For a set of 8 crystals of space group P312, the task is to find one with a formation energy of −1.16 eV/atom, within 0.02 eV/atom. Candidates are calculated one by one with PBE+D3(BJ) in VASP. Earlier calculations give the following values of volume per atom for the candidates.

| candidate | volume per atom (Å³) |
|---|---|
| ZrHfTaSe6 | 22.93 |
| GePbCl6 | 30.34 |
| TaVSnS6 | 19.80 |
| BiSbI6 | 41.42 |
| GePbBr6 | 34.75 |
| ZrHfCl6 | 23.83 |
| GePbI6 | 38.28 |
| SiPbCl6 | 29.60 |

The choice was guided by earlier results for crystals of space group P312, among which those with a larger volume per atom mostly also have a higher formation energy. Starting with ZrHfCl6, the calculated formation energy is −1.79 eV/atom. Because this is too low, we move to a larger volume per atom and calculate GePbI6, whose volume per atom is 38.28 Å³. This gives −0.59 eV/atom. A straight line through the last two results suggests a volume per atom near 31.42 Å³. Of those remaining, GePbCl6 (30.34 Å³) is closest, and it gives −0.99 eV/atom. The value lies above the target. The next candidate, SiPbCl6, has a smaller volume per atom of 29.60 Å³ and gives −1.15 eV/atom. The result matches the target of −1.16 eV/atom within the tolerance, so this crystal is the one sought.